We look for the pressure at which the band gap of Li2O (antifluorite) reaches 4.939 eV, within 0.007 eV, and answer this with WC calculations in Elk. The crystal structures come from an earlier relaxation with PBEsol. We restrict the search to 0, 2, 4 and 8 GPa, since the setup allows runs at these settings only.

We start at 0 GPa and get 4.899 eV. Because the first run starts at the end of the available range and falls short of the target, the search continues only on the remaining side. Setting 2 GPa follows and yields 4.941 eV. This lies within the tolerance, and the search closes after two runs. By interpolation, the setting for exactly 4.939 eV is about 1.90 GPa.